Question: at which biaxial strain in the (001) plane does the density of CoNiSiGe (P2_1) reach 7.709 g/cm³, within 0.010 g/cm³? Calculations with PBEsol in VASP 6.6.1 are used to answer it. The available settings are restricted to -2, -1, 0, +1 and +2 %.

The search starts at 0 %, which gives 7.874 g/cm³. The current value is too high. Since stretching a crystal usually lowers its density, the next run moves to +1 %, which gives 7.796 g/cm³. By a linear estimate through the last two points, the target lies at about +2.1 %. The next run uses +2 % and yields 7.713 g/cm³. The target is met at +2 %, with 7.713 g/cm³, after three runs.